This memo tracks a search over 12 films with (100) faces. Target work function: 5.31 eV, within 0.06 eV. Runs use LDA in VASP 6.6.1, one crystal at a time. From earlier calculations, the mean nearest-neighbour distance of every candidate is known. It is listed below.

| candidate | crystal structure | film | mean nearest-neighbour distance (Å) |
|---|---|---|---|
| LaRhO3(100) | Pnma | 11.4 Å | 2.0652 |
| Fe2Ni3(100) | C2/m | 10.6 Å | 2.3798 |
| VO2(100) | P4_2/mnm | 9.1 Å | 1.8213 |
| Sn(100) | I4_1/amd | 14.5 Å | 2.9629 |
| CoAuPb4(100) | I422 | 6.9 Å | 2.6505 |
| Al2Cu(100) | I4/mcm | 11.9 Å | 2.4660 |
| TaAl2Ni(100) | I-4m2 | 3.7 Å | 2.4944 |
| TiSi(100) | Cmmm | 9.0 Å | 2.5988 |
| Cu2IN(100) | I-4m2 | 3.5 Å | 1.9265 |
| NbW(100) | Cmmm | 9.6 Å | 2.6783 |
| TaW5(100) | P2/m | 5.5 Å | 2.5412 |
| Rb2PdTe2(100) | Immm | 5.9 Å | 2.9229 |

Guide for the choice: among films with (100) faces, a larger mean nearest-neighbour distance has mostly come with a smaller work function in earlier results. We start with CoAuPb4(100). Result: 3.87 eV. The value falls short. A crystal with a smaller mean nearest-neighbour distance should help. Cu2IN(100), at 1.9265 Å, gives 5.29 eV. That matches the target of 5.31 eV. This is the crystal sought.